This section determines, by PBEsol calculations in GPAW, the strain along [001] under uniaxial stress for which the transverse strain of La2InRu6Si3 (Pmm2) is 0.57 %, within 0.10 %. The setting can take only the values -3, -1.5, +1.5 and +3 %, and no others are available for calculation.

At -3 %, the first run yields 1.04 %. At this stage the result was too high. It is known that a crystal that is stretched in one direction usually shrinks across it. Accordingly, the search moved to +1.5 %, where the calculated value was -0.51 %. A linear estimate from the last two runs places the target near -1.6 %. The closest available setting is -1.5 %, which gives 0.51 %. This result lies within the tolerance, and the search ended.

The runs described above are listed in the following table in the order in which they were carried out.

```
strain (%)	transverse strain (%)
-3	1.04
1.5	-0.51
-1.5	0.51
```